# Finding the pressure at which YbPd2Pb2 (I4/mmm) reaches a target lattice parameter a

At which pressure does the lattice parameter a of YbPd2Pb2 (I4/mmm) reach 4.957 Å, within 0.004 Å? Calculations with r2SCAN in VASP answer this. Runs can only be done at 0, 1.5, 3 and 4.5 GPa. Nothing in between is available.

Starting at 3 GPa, the calculation returns 4.896 Å. We know that pressure usually shortens the lattice parameters. With the value so far too low, the next setting to try is 0 GPa. It gives 4.957 Å. The target of 4.957 Å is met within the tolerance, and the search finishes after two runs.